This search runs through 10 crystals that contain boron, one LDA calculation in VASP at a time, until a band gap of 2.30 eV, within 0.09 eV, turns up. The structures come from an earlier relaxation with PBE+D3(BJ).

For each candidate, the table lists the mean atomic mass, which is known beforehand.

```
candidate        mean atomic mass (u)
B7SbP8 (P-6m2)                     28
AlB3N4 (P-6m2)                     14
AlB5N6 (R32)                       14
AlB3N4 (Pmm2)                      14
B2TeS2 (P-3m1)                     43
GaB3P2N2 (Imm2)                    24
AlBP2 (P-3m1)                      25
FeB3N4 (P-6m2)                     18
AlB5N6 (Amm2)                      14
InB7P8 (P-6m2)                     27
```

The search draws on a trend in earlier results for crystals that contain boron. Those with a higher mean atomic mass mostly show a smaller band gap. The first candidate is AlBP2, and its band gap comes out at 0.00 eV. The result falls short. The next candidate, AlB3N4 (P-6m2), has a lower mean atomic mass of 14 u and yields 2.28 eV. With that, the search finds its crystal and ends.